This search looks among 12 crystals that contain lutetium for a minimum direct gap of 5.0 eV, within 0.2 eV, calculating one candidate at a time with HSE03 in VASP. Relaxation of the structures had been done with PBEsol in advance.

For every candidate, the mean atomic mass is known in advance:

| candidate | structure | mean atomic mass (u) |
|---|---|---|
| LuPdSb | half-Heusler | 134 |
| LuAl3O6 | R3 | 35 |
| LuSc2AlO6 | P-6m2 | 39 |
| LaLuO3 | P-6m2 | 72 |
| LuNiSb | half-Heusler | 118 |
| LuPtSb | half-Heusler | 164 |
| LaLuO3 | Pnma | 72 |
| LuOF | R-3m | 70 |
| LuCl3 | P6_3/m | 70 |
| Lu2AlGaO6 | R3 | 54 |
| LuNbO4 | P-4m2 | 55 |
| Lu2Ti2O7 | Fd-3m | 51 |

The choice is guided by earlier results for crystals that contain lutetium: those with a higher mean atomic mass mostly have a smaller minimum direct gap.

The search begins with LuPtSb, which gives 0.4 eV.

Too low. Next comes LaLuO3 (P-6m2), whose mean atomic mass is lower at 72 u, and it gives 3.2 eV.

LuSc2AlO6 follows, as its mean atomic mass of 39 u is lower and the last result was too low. The result is 5.0 eV.

That value lies within the tolerance, and the search among crystals ends here after three runs.